## Search of crystals of space group P4/mmm for a wanted bulk modulus

The question is which of 12 crystals of space group P4/mmm has a bulk modulus of 55.86 GPa, within 8.00 GPa. The bulk modulus is calculated with PBEsol in the unnamed plane-wave code, one candidate at a time.

For each candidate, the volume per atom is available from earlier calculations:

```
candidate  volume per atom (Å³)
PtPbTeSe                   23.9
SnSF2                      21.1
HfRu2Ge                    15.0
Al3Ni2Ru                   12.3
HfZn2Al                    15.9
NiAu2Sn                    16.4
CoRuMo2                    13.4
RuMo                       14.3
Mg5ZnS6                    17.1
MgTiPt2                    15.2
ZrHf2NbN4                  11.3
TiRu2Ge                    13.8
```

To pick the next candidate, it helps that earlier results for crystals of space group P4/mmm show the bulk modulus mostly falling as the volume per atom rises: a larger volume per atom tends to mean a lower bulk modulus.

I began with ZrHf2NbN4 and got a bulk modulus of 288.01 GPa. Too high. Moving to a larger volume per atom, the next candidate is SnSF2 at 21.1 Å³, giving 60.00 GPa. With that, the search is over, since this crystal meets the target within tolerance.